Finding the thickness of a film with (11-20) faces that gives Al2O3 (R3m) a target mean nearest-neighbour distance

Target: a mean nearest-neighbour distance of 1.790 Å ± 0.002 Å for Al2O3 (R3m). The setting varied is thickness of a film with (11-20) faces, and each run is a PBE calculation in Quantum ESPRESSO 7.5. The available settings are limited to 6.1, 7.6, 9.1 and 10.6 Å.

The search begins at 9.1 Å, which yields 1.813 Å. The value is above the target. With only one point the direction is unclear, so 6.1 Å is tried next, giving 1.791 Å. That lies close enough to 1.790 Å, and the search stops after two runs.